# How we set the minimum direct gap of ZnTe (zinc blende) by changing the thickness of a film with (110) faces

What we set out to find was the thickness of a film with (110) faces that brought the minimum direct gap of ZnTe (zinc blende) to 2.99 eV within 0.02 eV, using GLLB-SC calculations in GPAW. We did not relax the structures in these runs. That had been done beforehand with PBEsol. Only the settings 6.4, 10.7, 15 and 19.3 Å are admissible for the calculations.

We started at 15 Å and got 2.65 eV. Since the result was too low and one run said nothing about the direction, the next run went at 19.3 Å. It came out at 2.52 eV. That was the wrong way. The next run was at 10.7 Å, on the opposite side, and came out at 2.85 eV. The direction was right but the step was too short. The next run, further on at 6.4 Å, gave 2.98 eV. That fell inside the tolerance, and we were done after four runs.

The table below lists every run described above, in the order they were made.

```
thickness (Å),minimum direct gap (eV)
15,2.65
19.3,2.52
10.7,2.85
6.4,2.98
```